# Search of crystals of space group I-4 for a wanted effective electron mass

For 11 crystals of space group I-4, the aim was to find one with an effective electron mass of 0.196 mₑ, within 0.030 mₑ. The effective electron mass was obtained one candidate at a time, with PBEsol in VASP 6.6.1.

Listed below is the band gap of each candidate, taken from earlier calculations.

| candidate | band gap (eV) |
|---|---|
| LiGeBS4 | 2.5 |
| BaCaZrHfO6 | 3.9 |
| GaCuSiSe4 | 1.4 |
| BaTiSnPbO6 | 2.9 |
| AlGaAg2Te4 | 0.6 |
| MgAg2SiSe4 | 1.0 |
| Li2AlGaTe4 | 1.7 |
| Si5PbN8 | 2.1 |
| Zn2SiSnP4 | 1.1 |
| AlCdAgHgTe4 | 0.5 |
| Zn4SiSnO8 | 1.7 |

In the search, use was made of earlier results for crystals of space group I-4, which show that a larger effective electron mass is mostly found together with a larger band gap.

The search was started with BaCaZrHfO6, which gave 0.936 mₑ. The result exceeded the target, and Li2AlGaTe4, whose band gap was 1.7 eV, was chosen for its smaller band gap. It gave 0.487 mₑ. To bring the result down, AlGaAg2Te4 was taken next, as its band gap of 0.6 eV is smaller. It gave 0.071 mₑ. From a straight line through the last two results, a band gap of about 0.9 eV would be needed. MgAg2SiSe4, with 1.0 eV, is the closest of those left and gave 0.126 mₑ. A straight line through the last two results puts the target at a band gap of about 1.5 eV. Of the candidates left, GaCuSiSe4 comes nearest (1.4 eV), and it gave 0.176 mₑ. The tolerance is met, so this is the crystal that was being looked for.